## Screening of crystals of space group Cm for effective hole mass

Calculations with GLLB-SC in GPAW, made for one candidate at a time, are used to identify which of 10 crystals of space group Cm has an effective hole mass of 0.810 mₑ, within 0.090 mₑ. The geometries come from an earlier relaxation with rev-vdW-DF2.

Earlier calculations give the band gap of each candidate, as listed below.

| candidate | band gap (eV) |
|---|---|
| Ge2BiSb3S8 | 0.379 |
| Mo2SeS3 | 1.304 |
| CdGeSn2O4 | 1.895 |
| WTeS | 1.436 |
| BiSbSe2S | 0.881 |
| Ge2BiSb3Te8 | 0.392 |
| Mg3GeO4 | 3.758 |
| Ge4TeSe2S | 1.070 |
| Al2B3PN4 | 0.765 |
| Mo4Te7S | 0.903 |

Earlier results for crystals of space group Cm show that those with a larger band gap mostly have a larger effective hole mass, and this guides the choice. First in line is Ge4TeSe2S. Its calculated effective hole mass is 0.476 mₑ. Since the result falls short of the target, the next candidate is WTeS, with a larger band gap of 1.436 eV. Its result is 1.115 mₑ. A straight line through the last two results places the target at a band gap of about 1.261 eV. Of the remaining candidates, Mo2SeS3 comes closest (1.304 eV), and it gives 0.830 mₑ. With this value inside the tolerance, the search is complete after three runs.